The question was at which strain along [100] under uniaxial stress the density of TiTaSi2Ge2 (F222) reaches 7.98 g/cm³, to within 0.01 g/cm³. I've tried to answer it with r2SCAN calculations in VASP 6.6.1. I should mention that I'm limited to -2.25, -1.5, -0.75 and 0 %, and runs at any other setting aren't possible.

I started at -2.25 %, which gave 8.02 g/cm³.

So far the value had come out too high. As stretching a crystal usually lowers its density, the sensible next step was -1.5 %, and that run gave 7.98 g/cm³. That falls within the tolerance, so no further runs were needed.